A crystal with a maximum zone-centre phonon frequency without LO shift of 614.19 cm⁻¹, within a tolerance of 20.00 cm⁻¹, is sought among 11 crystals that contain hafnium. Calculations are performed one crystal at a time, with PET-MAD-S 1.6 in UPET 0.3.1. The following values of bulk modulus were taken from earlier calculations on the candidates.

| candidate | structure | bulk modulus (GPa) |
|---|---|---|
| ZrHf5 | P-6m2 | 82.1 |
| Zr3HfCN3 | R3m | 205.2 |
| Hf2NbMoN4 | P-6m2 | 243.6 |
| Hf3MoC4 | R-3m | 246.0 |
| HfSiGe2O8 | Cmm2 | 246.5 |
| SrHfB2C2 | P-3m1 | 195.9 |
| HfTiN2 | R3m | 187.0 |
| HfTa3C4 | Pm-3m | 251.7 |
| HfIrSi2 | Pmn2_1 | 170.9 |
| HfTa2MoC4 | R3m | 255.9 |
| Hf2Nb3CN4 | Cm | 240.8 |

For crystals that contain hafnium, earlier results indicate that the maximum zone-centre phonon frequency without LO shift is mostly higher where the bulk modulus is higher. The candidates are chosen on this basis.

1. HfTiN2 was calculated first and yielded 530.72 cm⁻¹.
2. As the last result is too low, Zr3HfCN3, with a higher bulk modulus (205.2 GPa), was calculated next and gave 554.68 cm⁻¹.
3. A linear estimate from the last two points places the target near a bulk modulus of 250.4 GPa. The closest remaining candidate is HfTa3C4, at 251.7 GPa, which yielded 623.19 cm⁻¹.

A suitable crystal has been found in HfTa3C4, with 623.19 cm⁻¹, after three runs in total.